## Determination of the biaxial strain in the (001) plane at which Zn3HgTe2Se2 (Pmm2) attains a given density

At what biaxial strain in the (001) plane does the density of Zn3HgTe2Se2 (Pmm2) come to 6.24 g/cm³? A result within 0.01 g/cm³ is accepted, and each run is made with r2SCAN in VASP. It is assumed that runs are possible at -1, -0.5, 0, +0.5 and +1 % and at no other settings.

The search is begun at -0.5 %, where 6.21 g/cm³ is found. It is known that stretching a crystal usually lowers its density. With the current value too low, the setting is therefore moved to -1 %, and 6.24 g/cm³ is obtained. The target of 6.24 g/cm³ is thus met within the tolerance, and the search is complete after two runs.